Screening films that contain arsenic for a set value of work function

Which of 11 films that contain arsenic has a work function of 4.688 eV, within 0.040 eV? The work function is calculated with PBEsol in VASP, one candidate at a time. For each candidate, the mean nearest-neighbour distance is already available from previous calculations.

```
candidate         crystal structure                     film  mean nearest-neighbour distance (Å)
AlSn2As3(110)                     –  12 Å, Al at the surface                                 2.65
YScAs2(110)                  P4/mmm                   11.2 Å                                 2.75
TaNbAsP(100)                   Imm2                   10.1 Å                                 2.49
Zr4As4C(100)                 I4/mmm                    7.0 Å                                 2.46
NiAs2(010)                     Pnnm                   14.4 Å                                 2.31
CrFeAs2(010)                 Pmc2_1                   18.1 Å                                 2.33
ZnSiSbAs(11-20)                 R3m                    6.1 Å                                 2.42
MoAs2(100)                   I4/mmm                    6.7 Å                                 2.57
CsZr2As2(100)                I4/mmm                    6.8 Å                                 2.86
Fe2Ni2AsP(11-20)               R-3m                    7.4 Å                                 2.22
AlGa2As2N(100)                I-4m2                    7.5 Å                                 2.18
```

Among films that contain arsenic, a larger mean nearest-neighbour distance has mostly gone with a smaller work function in earlier results. The choice of candidates follows this.

Starting with CrFeAs2(010), the result is 3.870 eV. Since the value is too low, the search moves to a smaller mean nearest-neighbour distance. AlGa2As2N(100), with 2.18 Å, gives 4.756 eV. By a linear estimate from the last two results, the target corresponds to a mean nearest-neighbour distance near 2.19 Å. Fe2Ni2AsP(11-20), with 2.22 Å, is the closest remaining candidate and gives 4.696 eV. This crystal fulfils the condition. The search ends after three runs.